At what biaxial strain in the (001) plane does the density of CoPdSi2 (P2_1) come to 7.596 g/cm³, within 0.009 g/cm³? This is answered by calculations with PBEsol, carried out in VASP 6.6.1. Within this data set, results can only be looked up at -1, 0, +1 and +2 %.

At +1 %, the first calculation gives 7.492 g/cm³. We know that stretching a crystal usually lowers its density. With the value so far too low, the next run is placed at 0 %. It gives 7.551 g/cm³. From a straight line through the last two points, the target lies at about -0.8 %. The run at -1 %, which is closest to that, gives 7.599 g/cm³. That lies close enough to the target of 7.596 g/cm³, so no further runs are needed.

For reference, every run mentioned so far is collected in the following table in the order it was carried out.

```
strain (%),density (g/cm³)
1,7.492
0,7.551
-1,7.599
```